The aim is to find, among 11 crystals that contain molybdenum, one with a Debye temperature of 600.64 K, within 9.00 K. Candidates are calculated one after the other with PET-OMat-S in UPET 0.3.1. Earlier calculations give the volume per atom of each candidate:

```
candidate,structure,volume per atom (Å³)
Ta2MoC3,C2/m,11.0
W3MoSi6Ge2,C2/m,14.1
TaCrMo2P4,Pmm2,14.3
WMoC,R3m,12.5
Ta4MoC5,R-3m,11.1
Nb3AlPtMo3,Pmm2,16.6
Zr2HfMoN4,C2/m,11.5
HfWMo2N4,P2/m,10.5
Ni3Ag4Mo,R3m,14.9
NbCr2Al2MoC2,P3m1,12.7
NbCo6Mo,P-6m2,11.8
```

For crystals that contain molybdenum, earlier results link a larger volume per atom to a lower Debye temperature in most cases. Candidates are chosen with this in mind.

1. Run 1: Ni3Ag4Mo, with a Debye temperature of 260.87 K.
2. Below target, so the next candidate is Ta2MoC3, with a smaller volume per atom of 11.0 Å³. It gives 568.50 K.
3. By a linear estimate, the target corresponds to a volume per atom of about 10.6 Å³. Among the remaining crystals, HfWMo2N4 at 10.5 Å³ is closest. It gives 602.19 K.

This matches 600.64 K within the tolerance. The search ends here.